### The net spin moment per atom of crystals that contain antimony and the search for a set value

Which of 8 crystals that contain antimony has a net spin moment per atom of 0.836 μB, within 0.050 μB? We calculate the net spin moment per atom with PBEsol in GPAW, one candidate at a time. The structures used here come from an earlier relaxation with PBE. Here is the density of states near the Fermi level for each candidate, taken from earlier calculations.

| candidate | structure | DOS within 0.2 eV of the Fermi level (states/eV per atom) |
|---|---|---|
| MnPtSb | half-Heusler | 0.3 |
| MnPdSb | half-Heusler | 0.3 |
| VWSb2 | P-6m2 | 0.9 |
| NbMnSb2 | P-3m1 | 0.7 |
| CeTi2Ga2Sb | P4mm | 1.7 |
| Co2Cu2SbAs | P4mm | 0.8 |
| CrWSb2 | P-6m2 | 0.7 |
| FeRuSb2O6 | C2/m | 0.7 |

Earlier results for crystals that contain antimony give a useful rule. A higher density of states near the Fermi level mostly comes with a smaller net spin moment per atom. So the density of states near the Fermi level guides the choice. First candidate: VWSb2. Result: 0.000 μB. This is too low. So the next crystal should have a lower density of states near the Fermi level. We take MnPtSb, with density of states near the Fermi level 0.3 states/eV per atom. It gives 1.347 μB. This is too high. So the next crystal should have a higher density of states near the Fermi level. We take NbMnSb2, with density of states near the Fermi level 0.7 states/eV per atom. It gives 0.863 μB. So this is the crystal we were looking for.